## Finding the biaxial strain in the (001) plane that gives Ti2CuS4 (spinel) a target density

Using PBE as run in VASP, calculations are performed for Ti2CuS4 (spinel) at several values of the biaxial strain in the (001) plane until its density lies within 0.007 g/cm³ of 3.829 g/cm³. The calculations are possible at the settings -2, -1, 0, +1 and +2 % and at no others.

The first calculation, at 0 %, gives 3.798 g/cm³. Stretching a crystal usually lowers its density, as is known from physics. With the current value too low, this fixes the side on which the next setting lies, and -1 % was therefore run. Its result was 3.834 g/cm³. This is within the tolerance, and the search ends here after two runs. By interpolation between the calculated results, exactly 3.829 g/cm³ would correspond to a setting of about -0.86 %.